Among 13 crystals that contain tin, which one reaches a band gap of 0.732 eV, within 0.050 eV? Candidates are calculated one by one with HSE06+D3(BJ) in VASP 6.6.1. The crystal structures had been relaxed with PBEsol before these calculations. Below is the mean atomic mass of each candidate, which is known in advance.

| candidate | structure | mean atomic mass (u) |
|---|---|---|
| TlCuSn2P4 | I-4 | 78.7 |
| Cs2SnPbI6 | P4/mmm | 135.3 |
| SnPbC2 | P-4m2 | 87.5 |
| ZnSnAs2 | I-42d | 83.5 |
| SnO2 | P3_121 | 50.2 |
| Na2CdSn | P6_3/mmc | 69.3 |
| SnC | zinc blende | 65.4 |
| Zn5SnS6 | P3m1 | 53.2 |
| SnPb3O8 | Immm | 72.4 |
| InCuSn2P4 | I-4 | 67.5 |
| Sn3PbO8 | Immm | 57.6 |
| GeSnN2 | Ima2 | 54.8 |
| Cu2ZnSnS4 | I-4 | 54.9 |

The choice is guided by a trend seen in earlier results for crystals that contain tin: a higher mean atomic mass mostly goes with a smaller band gap.

Starting with SnC, the result is 1.698 eV.

Since the result is above the target, I picked ZnSnAs2, with a higher mean atomic mass of 83.5 u, and got 0.730 eV.

It falls within the tolerance, so the crystal has been found.